Finding the right pressure for a chosen mean nearest-neighbour distance in WMo (R-3m)

We look for the pressure that gives WMo (R-3m) a mean nearest-neighbour distance of 2.6847 Å, within 0.0020 Å. Each run is a PBEsol calculation in VASP. Runs were possible at a fixed set of settings only. These were 0, 3, 6 and 12 GPa.

The first run is at 0 GPa. It gives 2.6998 Å.

The search tries 6 GPa next and gets 2.6834 Å. The reason for this choice is simple. The value was too high, and pressure usually brings the atoms closer together.

That meets the target of 2.6847 Å. The answer is 6 GPa, with 2.6834 Å, found after two runs.

Exactly 2.6847 Å would lie near 5.52 GPa, if we interpolate between the runs.